At which biaxial strain in the (001) plane does the density of W5Si6Ge4 (Cm) come to 10.424 g/cm³, within 0.030 g/cm³? This was determined from MACE-MPA-0 calculations in MACE. Only the settings -2, -1, 0, +1 and +2 % are accessible in the present set of runs.

Our initial setting of 0 % gives 10.742 g/cm³. At this stage the result was too high. It is known that stretching a crystal usually lowers its density, so +1 % was chosen next, giving 10.593 g/cm³. From a straight line through the two most recent points, the target lies at roughly +2.1 %. At +2 %, the closest setting available, we obtain 10.445 g/cm³. No further settings were tried, as this value falls within the tolerance. The search thus required three runs.